## Finding the biaxial strain in the (010) plane that gives Al2GaInN4 (Pm) a target mean nearest-neighbour distance

At which biaxial strain in the (010) plane does the mean nearest-neighbour distance of Al2GaInN4 (Pm) reach 1.9259 Å, within 0.0020 Å? Calculations with PBEsol in VASP answer this. Runs are possible at -2.4, -1.2, 0, +1.2 and +2.4 % and at no other setting.

Starting at +1.2 %, we obtain 1.9375 Å.

It is known that stretching a crystal usually moves its atoms apart. Since the value so far is too high, this points the search toward 0 %, and that setting gives 1.9266 Å.

Since this value lies within the tolerance, no further run is needed.